At which biaxial strain in the (001) plane does the density of Hf4CuAu (C2/m) reach 13.80 g/cm³, within 0.02 g/cm³? Calculations with PBE in VASP answer this. The available settings are -3, -2, -1 and 0 %, and no others can be run.

At -2 %, the first value is 13.96 g/cm³. So far the result is too high. It is known that stretching a crystal usually lowers its density. This points to -1 % as the next setting, which gives 13.81 g/cm³. This is within the tolerance, and the search ends after two runs.